This search looks for the biaxial strain in the (10-10) plane giving CsAu3O2 (P-3m1) a volume per atom of 28.914 Å³, with a tolerance of 0.030 Å³. Each run is a PBE calculation in VASP. Only -2.25, -1.5, -0.75 and 0 % are on offer as run settings.

At -2.25 % the calculation returns 28.257 Å³. Because stretching a crystal usually gives it more volume, and the current value is too low, -0.75 % is the setting to try next. It gives 28.680 Å³. By a linear estimate the target sits at about +0.08 %, so the next run is at the nearest available setting, 0 %. Result: 28.924 Å³. Inside the tolerance, so no further runs are needed. Three runs in all.